Using CP2K with PBEsol, I searched for the pressure at which the mean nearest-neighbour distance of TaPb2BiO6 (P4/mmm) comes to 2.222 Å, within 0.002 Å. The runs are limited to the following settings: 0, 2, 4, 6 and 8 GPa.

Run 1 at 0 GPa comes out at 2.229 Å.

The value so far is too high. Since pressure usually brings the atoms closer together, the next run goes to 2 GPa, which gives 2.221 Å.

Good enough. The search ends here, after two runs in total.

Interpolated, the setting for exactly 2.222 Å is about 1.75 GPa.